### Finding the pressure that gives CeO2 (fluorite) a wanted density

Our aim is to tune the pressure until the density of CeO2 (fluorite) equals 7.42 g/cm³ within 0.02 g/cm³, with every step computed using PBEsol in GPAW 26.7.0. Runs can be made at 0, 2.5, 5 and 10 GPa, but not at values in between or beyond these.

A first calculation at 0 GPa returns 7.24 g/cm³.

The result up to this point is too low. It is known that pressure raises the density, so the setting has to be shifted accordingly, and with 2.5 GPa the calculation gives 7.33 g/cm³.

The linear estimate based on the two most recent runs is about 5.0 GPa. Since 5 GPa is the nearest setting available, we calculate there and find 7.42 g/cm³.

This lies within the tolerance of the target, so the search ends here.